This search determines the biaxial strain in the (001) plane that brings the volume per atom of ZrTa4C5 (C2/m) to 11.36 Å³ (tolerance 0.02 Å³). Each run is a PBEsol calculation in the unnamed plane-wave code. Runs are available only at 0, +0.8, +1.6 and +2.4 %.

The first run, at +1.6 %, gives 11.51 Å³.

The result so far is too high. Since stretching a crystal usually gives it more volume, the next run uses +0.8 %, which gives 11.37 Å³. The search is complete after two runs, since this value is within the tolerance.